A target formation energy among crystals of space group C2/m

Which of 14 crystals of space group C2/m has a formation energy of −0.42 eV/atom, within 0.10 eV/atom? The formation energy is calculated for one candidate at a time with PBE in the unnamed plane-wave code. For every candidate, the mean atomic mass is already known. It is listed in the table below.

| candidate | mean atomic mass (u) |
|---|---|
| Fe2WB3 | 54.66 |
| Nb4AlN5 | 46.86 |
| Al4Ni3 | 40.57 |
| HfSnO4 | 60.20 |
| K2MgFeF6 | 27.23 |
| Mn5Al2Ga3 | 53.78 |
| Li2TiCoO4 | 23.08 |
| CaLaCu4Ge4 | 72.37 |
| NbMnGe4 | 73.06 |
| Hf2Nb5N7 | 65.68 |
| Na6ZnSn2 | 48.97 |
| Bi3Sb4Cl3 | 122.03 |
| Ge3C | 57.48 |
| In3AuSn4 | 127.03 |

Earlier results for crystals of space group C2/m show that those with a higher mean atomic mass mostly have a higher formation energy. This rule guides the choice of the next candidate.

The first candidate is NbMnGe4. Its formation energy comes out as −0.09 eV/atom.

This is too high, so the next candidate should have a lower mean atomic mass. We take Hf2Nb5N7, whose mean atomic mass is 65.68 u. It gives −1.18 eV/atom.

Linear estimate: a mean atomic mass of about 70.83 u. Nearest candidate left: CaLaCu4Ge4, with 72.37 u. Result: −0.47 eV/atom.

The value is within the tolerance. This crystal is therefore the one sought, and the search ends after three runs.